The task is to find, among 13 films that contain tantalum, one with a density of states near the Fermi level within 0.020 states/eV per atom of 0.629 states/eV per atom. Each candidate requires a separate PBEsol calculation in GPAW.

Earlier calculations give the following values of mean nearest-neighbour distance for the candidates.

| candidate | crystal structure | film | mean nearest-neighbour distance (Å) |
|---|---|---|---|
| TaO2(110) | I4_1/amd | 7.1 Å | 1.92 |
| TaB(001) | Cmcm | 9.4 Å | 2.07 |
| TaReW(001) | – | 14 Å, Re at the surface | 2.66 |
| TaW3Si8(001) | C2/m | 7.9 Å | 2.54 |
| HfTa2C3(001) | Cmcm | 9.0 Å | 2.16 |
| TiTa2Si3Ge3(001) | C2 | 13.3 Å | 2.60 |
| TaAlSi(0001) | – | 9 Å, Al at the surface | 2.60 |
| TaNb2C3(010) | Immm | 8.9 Å | 2.13 |
| TaGa3(100) | I4/mmm | 7.6 Å | 2.67 |
| TaW(100) | – | 10 Å, Ta at the surface | 2.69 |
| Ta2AlGa(110) | Pmmm | 4.6 Å | 2.80 |
| TaNb2CN2(110) | I4mm | 8.8 Å | 2.14 |
| Ta2NbSi3Ge3(001) | C2 | 6.7 Å | 2.61 |

For films that contain tantalum, earlier results indicate that the density of states near the Fermi level is mostly higher where the mean nearest-neighbour distance is larger. The search uses this as a guide.

Run 1: TaB(001), 0.283 states/eV per atom. The result falls short of the target. The next candidate has a larger mean nearest-neighbour distance: TaW3Si8(001) (2.54 Å), giving 0.523 states/eV per atom. A linear estimate gives about 2.75 Å for the mean nearest-neighbour distance required. Among the candidates not yet calculated, Ta2AlGa(110) is closest at 2.80 Å. Its result is 0.765 states/eV per atom. From a straight line through the two latest results, the mean nearest-neighbour distance sought is about 2.65 Å, so TaReW(001), whose mean nearest-neighbour distance of 2.66 Å is nearest among those remaining, is calculated next. It gives 0.632 states/eV per atom. With 0.632 states/eV per atom, TaReW(001) meets the target of 0.629 states/eV per atom after four runs.